Goal of this workflow: a mean nearest-neighbour distance of 2.4790 Å (within 0.0020 Å) for Mo3Se5S (single layer), reached by adjusting the biaxial strain in its plane. Each run is a Stillinger-Weber calculation in LAMMPS 22 Jul 2025. Only the following settings are available for runs: -0.75, 0, +0.75 and +1.5 %.

At +0.75 %, the first calculation comes out at 2.4840 Å. The result so far is too high. Since stretching a crystal usually moves its atoms apart, the next run moves to -0.75 %, which gives 2.4645 Å. With the target bracketed by -0.75 % and +0.75 %, we pick 0 % from the range between them and obtain 2.4743 Å. This search finishes without a setting inside the tolerance. The target of 2.4790 Å sits between the results of the neighbouring settings 0 % and +0.75 %. The better of the two is 0 %, giving 2.4743 Å, and a straight line between them meets the target at roughly +0.36 %.